The aim was to find the pressure for which AlN (wurtzite) has a lattice parameter c of 4.84 Å, to a tolerance of 0.01 Å. Calculations were carried out with CHGNet 0.3.0+D3(BJ) in the chgnet package. Runs are available at 0, 2.5, 5 and 10 GPa and at no other settings.

We began at 0 GPa, which yielded 4.97 Å.

The value obtained so far was too high. Since pressure usually shortens the lattice parameters, the next run used 2.5 GPa, which gave 4.94 Å.

From a linear estimate through the last two runs, the target should be reached at roughly 10.8 GPa. At 10 GPa, the closest accessible setting, the value was 4.84 Å.

The result is within the tolerance, and no further runs were needed. In total the search took three runs.